We look for the biaxial strain in the (0001) plane at which YGaN2 (P3m1) has a band gap of 0.457 eV, within 0.030 eV, using PBE calculations in CP2K. Calculations are available only at the following settings: -2.4, -1.2, 0, +1.2 and +2.4 %.

At 0 %, the result is 0.831 eV.

The result exceeds the target. A second run at -2.4 %, needed to find the direction, yields 0.962 eV.

The direction was wrong. Going to the other side, to +1.2 %, gives 0.655 eV.

The last two runs, joined by a straight line, point to about +3.5 %. The run at +2.4 %, the nearest setting, gives 0.455 eV.

The result is close enough to the target of 0.457 eV, and the search stops here.